We sought which of 11 films that contain platinum has a density of states near the Fermi level of 0.59 states/eV per atom, within 0.02 states/eV per atom, calculating the density of states near the Fermi level one candidate at a time with LDA in the unnamed plane-wave code. The mean nearest-neighbour distance of each candidate is known from earlier calculations and is listed in the following table.

| candidate | crystal structure | film | mean nearest-neighbour distance (Å) |
|---|---|---|---|
| Cu4Pt(10-11) | R-3m | 6.7 Å | 2.43 |
| Ag2Pt(001) | – | 12 Å, Pt at the surface | 2.79 |
| Co3Pd2PtSeO5(100) | – | 13 Å, Se at the surface | 1.92 |
| Co2NiPt3(11-20) | – | 8 Å, Ni at the surface | 2.51 |
| Fe3CoNiPt(11-20) | P3m1 | 4.0 Å | 2.36 |
| PdPtSi2(010) | Pmc2_1 | 17.8 Å | 2.39 |
| Au2PtIr(11-20) | P-6m2 | 6.9 Å | 2.60 |
| Pt2SiGe(110) | Pmc2_1 | 9.3 Å | 2.42 |
| Ni4PtSi2Ge(100) | – | 9 Å, Pt at the surface | 2.28 |
| Cu3Pt(100) | P2/m | 12.6 Å | 2.45 |
| Co3Pd2PtSO5(100) | – | 13 Å, S at the surface | 1.90 |

Since earlier results for films that contain platinum show that a larger mean nearest-neighbour distance mostly goes with a higher density of states near the Fermi level, the candidates are chosen with this in mind.

1. The first candidate is Fe3CoNiPt(11-20), with a calculated density of states near the Fermi level of 0.99 states/eV per atom.
2. Being too high, this led us to a candidate with a smaller mean nearest-neighbour distance, namely Co3Pd2PtSeO5(100) (1.92 Å), for which the calculation gives 0.41 states/eV per atom.
3. The value lies below the target, and the next candidate, Ni4PtSi2Ge(100), has a larger mean nearest-neighbour distance of 2.28 Å. It yields 0.48 states/eV per atom.

The search therefore concludes without finding a suitable crystal. According to the guiding rule and the values obtained so far, the mean nearest-neighbour distance of the wanted crystal should lie between 2.28 Å and 2.36 Å, but every untried candidate lies outside this window. The nearest value, 0.48 states/eV per atom, was found for Ni4PtSi2Ge(100).